The aim was to find the thickness of a film with (100) faces that brings the mean nearest-neighbour distance of Mg5Te3Se2 (C2/m) to 2.725 Å, within 0.001 Å. The calculations used PBE in VASP 6.6.1. Runs can be performed at 4.6, 9.2, 13.7 and 18.3 Å, and at no other setting.

We started at 13.7 Å and obtained 2.739 Å. Since one run alone gives no direction and the value was too high, a second run followed at 9.2 Å. It yielded 2.732 Å. The last run approached the target but did not reach it. The next run, further along at 4.6 Å, yielded 2.725 Å. This lies within the tolerance of the target value. No further runs are needed.